# Identification of a crystal with a specified band gap among crystals of space group I-4

The aim is to identify which of 14 crystals of space group I-4 has a band gap of 0.72 eV, within 0.10 eV. The band gap is calculated for one candidate at a time with PBE in SIESTA. Earlier calculations provide the volume per atom for every candidate, as shown below.

| candidate | volume per atom (Å³) |
|---|---|
| CaLa4HgSe8 | 27.170 |
| CaLa4ZnSe8 | 26.778 |
| Ga2HgS4 | 23.847 |
| ZrHfTiGeO8 | 10.850 |
| LiMnPO4 | 12.768 |
| AlGaCu2S4 | 19.320 |
| ZnGeSn2P4 | 25.029 |
| ZnGa2S4 | 21.886 |
| Al2Ga5InP8 | 21.864 |
| GaInCu2Se4 | 24.477 |
| In2HgSe4 | 29.779 |
| MgZnGaCuS4 | 20.768 |
| Li2CdSiS4 | 21.475 |
| Hf2SiGeO8 | 10.315 |

For crystals of space group I-4, earlier results indicate that the band gap is mostly smaller where the volume per atom is larger. The candidates are chosen on this basis.

1. Al2Ga5InP8 was calculated first and yielded 1.61 eV.
2. Since the value was above the target, CaLa4ZnSe8 was tried next, with a larger volume per atom of 26.778 Å³. The result was 1.09 eV.
3. To bring the value down, the search moved to a larger volume per atom: In2HgSe4, with 29.779 Å³, gave 0.65 eV.

With this result inside the tolerance, the search among the crystals was concluded after three runs.